# Search over biaxial strain in the (001) plane for a set minimum direct gap of YNbSiGeS8 (I-4m2)

YNbSiGeS8 (I-4m2): which biaxial strain in the (001) plane gives a minimum direct gap of 0.844 eV, to within 0.005 eV? Calculations with PBE in CP2K should answer this. Geometries: taken from a prior relaxation with LDA. Calculations are limited to the settings -3, -2, -1 and 0 %.

Starting at -1 % gives 0.772 eV.

Result below target, direction not yet known. A further run at -3 % gives 0.842 eV. Inside the tolerance, so search finished. Total: two runs.